Among 13 crystals of space group I4_1/amd, the search looks for one with a formation energy of -0.5625 eV/atom (within 0.1000 eV/atom). Each candidate is calculated separately with PBE in Quantum ESPRESSO.

The table below lists the volume per atom of each candidate, taken from earlier calculations.

```
candidate  volume per atom (Å³)
TiO2                      11.68
HfO2                      14.19
BaCu2O2                   17.07
CaSi2                     20.73
ZrSnO4                    13.50
ZrO2                      14.57
ScAlN2                    10.14
TiCO4                      8.62
SrCu2O2                   15.05
In2AgGe2                  23.81
ScAuSe2                   22.75
Ti2N                      12.72
ScZn2                     17.17
```

For crystals of space group I4_1/amd, the volume per atom and the formation energy have mostly risen together in earlier results. Those with a larger volume per atom tend to have a higher formation energy, and this guides the choice.

The search starts with HfO2, whose formation energy turns out to be -3.4864 eV/atom.

The last result is too low, so a crystal with a larger volume per atom is next: In2AgGe2, whose volume per atom is 23.81 Å³. It gives 0.1696 eV/atom.

A linear estimate from the last two results places the target near a volume per atom of 21.88 Å³. The closest remaining candidate is ScAuSe2, at 22.75 Å³. It gives -0.8877 eV/atom.

The search ends here without a match. Judging by the results so far and by the rule that guided the search, the wanted crystal should have a volume per atom between 22.75 Å³ and 23.81 Å³, but none of the untried candidates lies in that range. The closest result was that of ScAuSe2, at -0.8877 eV/atom.